This example searches 8 crystals of space group R-3 that contain sulfur for a band gap of 0.7 eV, within 0.1 eV. Using GPAW with LDA, we calculate the candidates one by one. For each candidate we already know the mean atomic mass, as the following table shows.

| candidate | mean atomic mass (u) |
|---|---|
| YMo6S8 | 61.41 |
| TeSO6 | 31.96 |
| MgGeS3 | 38.62 |
| Al2S3 | 30.03 |
| LuMo6S8 | 67.14 |
| Cr2S3 | 40.03 |
| In2S3 | 65.16 |
| Bi2S3 | 102.83 |

Since earlier results for crystals of space group R-3 that contain sulfur show that a higher mean atomic mass mostly goes with a smaller band gap, we can use the mean atomic mass to guide the choice. We begin with Cr2S3. Its band gap comes out as 0.0 eV. That is too low, so the next candidate should have a lower mean atomic mass: Al2S3, at 30.03 u. It gives 2.1 eV. A linear estimate from the two most recent results suggests a mean atomic mass of roughly 36.70 u. The closest candidate left is MgGeS3, at 38.62 u, which yields 0.7 eV. With this result the search ends: this crystal is the one that was looked for.